The question is which pressure brings the volume per atom of Ba2ZrTiO6 (P4/mmm) to 13.55 Å³, within 0.03 Å³. Calculations with rigid-ion Morse in LAMMPS 22 Jul 2025 answer it. Runs are possible only at 0, 2, 4, 6 and 8 GPa.

First setting: 0 GPa. Result: 13.85 Å³.

The value so far is too high. It is known that pressure lowers the volume per atom. This points to 4 GPa. The run there gave 13.55 Å³. This meets the target of 13.55 Å³ within the tolerance. The search stops after two runs.